The minimum direct gap of Pb2TeS (P4/mmm) is to be brought to 0.678 eV, with a tolerance of 0.002 eV, by varying the shear strain between [110] and [001]. All values are obtained from mBJ calculations in VASP 6.6.1. The calculations were performed on structures previously relaxed with PBE. Calculations can be carried out at the following settings only: 0, +1.8, +3.6 and +5.4 %.

The first run, at 0 %, gives 0.684 eV.
At the first setting, which lies at one end of those available, the value is too high. It follows that the next candidate is +1.8 %. This run gives 0.673 eV.
The target of 0.678 eV cannot be met with the available settings. It falls between the results for the adjacent settings 0 % and +1.8 %, neither of which is close enough. The setting +1.8 % is the nearest, with 0.673 eV. By straight-line interpolation, the target would be reached at about +1.0 %.